### Finding the strain along [100] under uniaxial stress at which Lu2TaNbO8 (P2) reaches a target minimum direct gap

The minimum direct gap of Lu2TaNbO8 (P2) should come to 3.795 eV, within 0.008 eV. Calculations in SIESTA with WC show at which strain along [100] under uniaxial stress this happens. All structures were relaxed with PBE before these calculations. Runs are possible only at -2.25, -1.5, -0.75 and 0 %.

We start at -0.75 % and get 3.646 eV. The value lies below the target, and a single point gives no direction. We therefore try -2.25 % and get 3.793 eV. The result is close enough to the target of 3.795 eV. The search stops here.